At which strain along [0001] under uniaxial stress does the band gap of ZnS (wurtzite) come to 2.03 eV, within 0.01 eV? Calculations with PBE in GPAW give the answer. Results can be looked up for the settings 0, +0.8, +1.6 and +2.4 %, but not for any intermediate setting.

At 0 %, the first run gives 2.07 eV. The first run was made at an extreme setting, and the result was above the target. Only one side of the range is left to try. With +0.8 % the value is 2.03 eV. This meets the target within the tolerance. In total the search took two runs.